We searched among 12 films that contain titanium for one with a work function of 5.04 eV, within 0.07 eV, calculating the work function of one candidate at a time with LDA in Quantum ESPRESSO 7.5. Earlier calculations had given the mean nearest-neighbour distance for every candidate. These values are collected in the following table.

\begin{tabular}{lrrr}
\hline
candidate & crystal structure & film & mean nearest-neighbour distance (Å) \\
\hline
ZrTi4N5(110) & I4/mmm & 8.5 Å & 2.02 \\
TiAl2(010) & Cmmm & 17.9 Å & 2.68 \\
TiNi(001) & Cmcm & 4.6 Å & 2.46 \\
TiNiCu(110) & I4mm & 10.8 Å & 2.43 \\
TiAlRu2(110) & – & 8 Å, Ti at the surface & 2.55 \\
YTiO3(001) & Pnma & 7.8 Å & 1.99 \\
TiSi2(001) & Cmcm & 8.8 Å & 2.44 \\
TiMoN2(10-10) & P-3m1 & 4.9 Å & 2.02 \\
Ti2O3(0001) & R-3c & 4.6 Å & 1.85 \\
TiMo(010) & Cmmm & 18.4 Å & 2.61 \\
TiSi(001) & – & 10 Å, Si at the surface & 2.43 \\
TiVCN(11-20) & R3m & 7.3 Å & 1.95 \\
\hline
\end{tabular}

The choice was guided by earlier results for films that contain titanium: among them, a larger mean nearest-neighbour distance mostly came with a larger work function.

A first run was made for TiNiCu(110), giving 4.83 eV. Since the value was below the target, the search moved to a larger mean nearest-neighbour distance with TiAlRu2(110), at 2.55 Å, which gave 5.06 eV. With the value inside the tolerance around the target of 5.04 eV, this crystal was the answer, found after two runs.